The question is at which pressure the band gap of Lu2Ge2O5 (P-3m1) reaches 0.89 eV, within 0.01 eV. I answer it with r2SCAN calculations in VASP 6.6.1. All structures used here had first been relaxed with PBE. The protocol allows runs at 0, 2, 4 and 8 GPa and at no other settings.

At 8 GPa, the first calculation yields 0.78 eV. The first run, at the extreme end of the available settings, gave a result that was too low, so only the settings on one side of it remain. I continue with 2 GPa, which gives 0.95 eV.

From a straight line through the last two results, I expect the target near 4.1 GPa. At 4 GPa, the nearest setting I can use, the result is 0.89 eV. With this the target is met, and I close the search after three runs.